We look for a crystal with a Debye temperature of 315.4 K, within 10.0 K, among 10 crystals of space group P4/mmm, calculating one candidate after another with PET-OMat-S in UPET. The table that follows sets out the mean nearest-neighbour distance for each candidate, taken from earlier calculations.

```
candidate	mean nearest-neighbour distance (Å)
TaMo2	2.764
Hg2Pd	2.842
Cs2HgPbBr6	3.093
MgCdO2	2.286
Li2MgBi	3.104
VAl2Fe4W	2.495
WMoN2	2.177
Mn6Cd2CN	2.164
RbSr3AsSe2	3.102
Al3RhIr2	2.601
```

The choice is guided by what earlier results show for crystals of space group P4/mmm: those with a larger mean nearest-neighbour distance mostly have a lower Debye temperature.

1. The search opens with Cs2HgPbBr6, and the result is 126.9 K.
2. Since the value is below the target, a crystal with a smaller mean nearest-neighbour distance comes next. Al3RhIr2, whose mean nearest-neighbour distance is 2.601 Å, yields 413.1 K.
3. A straight line through the last two results puts the target at a mean nearest-neighbour distance of about 2.769 Å. The nearest of the remaining candidates is TaMo2, at 2.764 Å, and it gives 340.5 K.
4. From the last two results, the linear estimate is a mean nearest-neighbour distance of about 2.820 Å. Hg2Pd comes nearest among those not yet tried, with 2.842 Å, and gives 150.8 K.

That brings the search to a close, empty-handed. Both the rule used to pick candidates and the results in hand indicate that the crystal sought would have a mean nearest-neighbour distance in the range from 2.764 Å to 2.842 Å. There is, though, no candidate yet to be tried within that range. Across all four runs, the nearest figure was 340.5 K, for TaMo2.